### Adjusting strain along [001] under uniaxial stress to reach a target band gap in BN (zinc blende)

This search looks for the strain along [001] under uniaxial stress that brings the band gap of BN (zinc blende) to 4.04 eV within 0.02 eV. All runs use AM05 in VASP 6.6.1. For now, the runs are limited to the settings 0, +1.2, +2.4 and +3.6 %.

The search begins at 0 %, which gives 4.30 eV. Starting from an end setting gave a result that is too high. The search therefore proceeds in the one direction left open, to +1.2 %, where the result is 4.16 eV. The linear estimate through the last two points is about +2.2 %. At +2.4 %, the nearest setting available, the result is 4.03 eV. Being within the tolerance, this result concludes the search.